Target: a longitudinal speed of sound of 5.246 km/s ± 0.050 km/s. Candidates: 8 crystals of four elements. Method: GFN1-xTB, tblite 0.8.0, one candidate per run.

Values of mean nearest-neighbour distance from earlier calculations are given for all candidates in the table below.

```
candidate   structure  mean nearest-neighbour distance (Å)
Al2Ga5As6P        R3m                               2.4552
Al3In2AsP4        R3m                               2.4183
AlGaIn3P5          Cm                               2.4556
Al3BAs2P2        P3m1                               2.2554
SiGe4Sn2Pb         Pm                               2.5523
Al2GaAsP2          Cm                               2.3973
AlGa2AsP2       I-4m2                               2.4277
Ga10SbAsP8         Pm                               2.4471
```

Earlier work on crystals of four elements shows that a larger mean nearest-neighbour distance is mostly found together with a lower longitudinal speed of sound, and this is used to direct the search.

The calculation of Al3BAs2P2, as first candidate, yields 6.336 km/s. Above target. Next: Al2GaAsP2, larger mean nearest-neighbour distance (2.3973 Å). Result: 5.895 km/s. This is too high, so a crystal with a larger mean nearest-neighbour distance is taken next: AlGaIn3P5, with 2.4556 Å. It gives 5.228 km/s. This crystal meets the target of 5.246 km/s, which concludes the search after three runs.